In-plane stress of SiC (P3m1) as a function of biaxial strain in the (0001) plane

This section determines the biaxial strain in the (0001) plane at which SiC (P3m1) has an in-plane stress of -4.491 GPa, within 0.800 GPa, using PBE+D3(BJ) in CP2K. Calculations can only be run at -1.5, -0.75, +0.75 and +1.5 %.

The first run, at -1.5 %, gives -8.970 GPa. It is known that more stretching needs more tensile stress. As the current value is too low, the next setting is +0.75 %, and it gives 4.078 GPa.

Drawing a straight line through the last two results puts the target near -0.73 %, so the next run is at -0.75 %. It gives -4.350 GPa. The target of -4.491 GPa is met within the tolerance, and no further runs are needed.